### Matching a prescribed elastic constant C12 within a set of crystals that contain lanthanum

Which of 12 crystals that contain lanthanum has an elastic constant C12 of 50.3 GPa, within 4.0 GPa? I calculate the elastic constant C12 candidate by candidate with PBEsol in the unnamed code. Known values of the formation energy, from earlier calculations, for each candidate:

```
candidate,structure,formation energy (eV/atom)
LaScAl2O6,P-3m1,-3.1549
La3YO,Pm-3m,-1.1859
La2InFeO6,R-3,-2.4489
LaAuPb,P6_3mc,-0.7284
LaLu,WC type,0.0848
La2CdCu,P4/mmm,-0.1930
LaTaSiGeO8,I-4m2,-2.6368
CaLa2SiO6,R-3,-3.2365
LaMg2Zn2,I4/mmm,-0.2095
La2Zr2O7,Fd-3m,-3.5683
KLaHfO4,P4/nmm,-3.1295
La3ScO,Pm-3m,-1.1751
```

Earlier results for crystals that contain lanthanum show that those with a higher formation energy mostly have a lower elastic constant C12. I use this to guide the choice of the next candidate.

1. I begin with LaMg2Zn2 and obtain an elastic constant C12 of 70.5 GPa.
2. Too high. The next candidate has a higher formation energy: LaLu (0.0848 eV/atom). The result is 19.8 GPa.
3. A straight line through the last two results puts the target at a formation energy of about -0.0922 eV/atom. Among the remaining candidates, La2CdCu comes nearest (-0.1930 eV/atom). It gives 48.9 GPa.

The target of 50.3 GPa is met by La2CdCu, with 48.9 GPa. This concludes the search after three runs.